Candidates from a set of 12 crystals that contain indium are calculated in turn, with G0W0@PBE in VASP 6.6.1, until one has a band gap within 0.070 eV of 0.708 eV. Prior to the calculations, each structure was relaxed using PBEsol. Listed below is the mean atomic mass, already available, for each candidate.

```
candidate           mean atomic mass (u)
Sc2AlInN4 (P3m1)                      36
Al2GaInP4 (P3m1)                      45
In2AsP (Cm)                           84
GaInAsP (Pmn2_1)                      73
AlGaInP3 (Imm2)                       51
Sc3InN4 (P4/mmm)                      38
AlGaIn2As4 (Cm)                       78
Sc2AlInN4 (P-4m2)                     36
Ga2InN3 (P3m1)                        49
Ga5InAs3P3 (Cm)                       65
Al2GaInAs3P (Amm2)                    62
AlIn4SbP4 (I-4)                       73
```

In earlier results for crystals that contain indium, the mean atomic mass and the band gap mostly move in opposite directions: a higher mean atomic mass comes with a smaller band gap. The search uses this.

The first candidate is Sc3InN4. Its band gap comes out as 1.267 eV. Since the value is too high, the search moves to a higher mean atomic mass. AlGaInP3, with 51 u, gives 2.148 eV. The value for AlGaInP3 went against the rule of thumb, away from the target. This shows that the mean atomic mass does not account for everything. The search carries on. A value above the target calls for a higher mean atomic mass. The choice is In2AsP, whose mean atomic mass is 84 u, and its result is 0.661 eV. This crystal fulfils the condition. The search ends after three runs.